Matching a target volume per atom among crystals that contain cadmium

Target: a volume per atom of 30.37 Å³, within 0.80 Å³. Candidates: 15 crystals that contain cadmium. Method: PBEsol in VASP 6.6.1, one calculation per candidate.

Here is the mean atomic mass of every candidate, which is known beforehand.

```
candidate	mean atomic mass (u)
Cd4SiGeO8 (P3m1)	48.5
Mg2Cd (Cmcm)	53.7
CdAu (R-3m)	154.7
CdSnO3 (Cm)	55.8
CdAu2SnTe4 (I-42m)	141.9
Zn3CdTeS3 (R3m)	66.5
Mn3Cd2O5 (I4/mmm)	47.0
ZnCd2TeSe2 (Cm)	96.0
ZnAl4CdO8 (Amm2)	29.6
Y2CdSe4 (P3m1)	86.6
BeCd2Se3 (P3m1)	78.5
ZnCd9Hg2S12 (Cm)	77.6
InCdAsS (R3m)	83.6
Cd2Pb2SeS3 (P3m1)	101.8
LiCdF3 (cubic perovskite)	35.3
```

The choice is guided by a trend seen earlier for crystals that contain cadmium: those with a higher mean atomic mass tend to have a larger volume per atom.

We start with ZnCd9Hg2S12. Its volume per atom comes out at 24.40 Å³. That is too low, so a crystal with a higher mean atomic mass is next: Cd2Pb2SeS3, whose mean atomic mass is 101.8 u. It gives 30.02 Å³. That is a match, which ends the search after two runs.